Picking from crystals of space group R3m the crystal closest to a target effective hole mass

Target: an effective hole mass of 1.326 mₑ, give or take 0.040 mₑ. Candidates: 9 crystals of space group R3m. Method: PBEsol in VASP, one crystal per run. The table lists the band gap of every candidate, taken from earlier calculations.

```
candidate    band gap (eV)
LiGaTeS               1.41
Ca3LaTa3O12           3.12
YScGa2N4              0.64
SrPH                  0.59
Al3B2As5              0.42
Al3InSb3As            0.50
Mg4Cd3Se3S4           1.20
NaPCO                 2.51
Ga8As5P3              0.76
```

For crystals of space group R3m, earlier results point one way: a larger band gap mostly comes with a larger effective hole mass. The choice of candidate follows this. First candidate: Al3B2As5. Its effective hole mass comes out at 0.240 mₑ. Too low, so we go to a larger band gap: NaPCO (2.51 eV), which gives 1.246 mₑ. Since that is too low, we pick a crystal with a larger band gap, namely Ca3LaTa3O12 at 3.12 eV. It gives 1.347 mₑ. This is the crystal that was sought, with a value matching 1.326 mₑ.